We looked for a crystal with an ionisation energy of 5.678 eV, within 0.100 eV, among 14 films that contain hydrogen. Each candidate was calculated in turn with r2SCAN in GPAW.

The table below lists the band gap of the candidates, taken from earlier calculations.

```
candidate,crystal structure,film,band gap (eV)
Na2PtH6(110),Fm-3m,5.1 Å,4.586
BaH2(100),Pnma,13.3 Å,3.247
LiH(001),rock salt,4.0 Å,2.776
Ge4H(0001),–,"13 Å, H-capped, H at the surface",0.291
Li4PH(001),I4_1/a,15.1 Å,1.702
Li2HCl(11-20),R-3m,11.6 Å,4.231
YH2Cl(11-20),P6/mmm,11.4 Å,1.700
NaLiSiH6(110),F-43m,10.0 Å,2.285
KH2N(100),P4_2/ncm,5.0 Å,2.570
SrAlSnH(11-20),P3m1,6.7 Å,0.244
Ca3H2I4(100),I4/mmm,17.9 Å,3.139
PbHBrO(100),Pnma,3.6 Å,3.056
Si2Ge2H(0001),–,"13 Å, H-capped, H at the surface",0.933
SrCaOsH6(110),F-43m,5.2 Å,2.465
```

Previous results had indicated that, among films that contain hydrogen, a larger band gap usually meant a higher ionisation energy, and candidates were chosen with this in view.

A first calculation, for Na2PtH6(110), gave an ionisation energy of 6.383 eV. The result exceeded the target, and a candidate with a smaller band gap was chosen, BaH2(100) at 3.247 eV. This gave 4.994 eV. A straight line through the last two results put the target at a band gap of about 3.906 eV. Of the candidates left, Li2HCl(11-20) came nearest, at 4.231 eV, and it gave 5.686 eV. With this, the crystal in question had been found, and the search concluded.